We want to find the pressure at which Mg4CuAs3 (P-6m2) has a lattice parameter c of 10.0848 Å, to within 0.0900 Å. The calculations use PBEsol in VASP 6.6.1. Only the settings 0, 2, 4 and 6 GPa can actually be computed here.

At 6 GPa, the first result is 8.3985 Å. The current value is too low. From physics, pressure usually shortens the lattice parameters, so the search moves on to 4 GPa. The result is 8.5448 Å. Closer, but short of the target, so the next run is at 2 GPa, a bit further. Result: 9.8103 Å. Still short of the target, so we push on to 0 GPa, which gives 10.1186 Å. This lands close enough to 10.0848 Å, and we stop. Interpolated between the runs, the setting for exactly 10.0848 Å comes out near 0.22 GPa.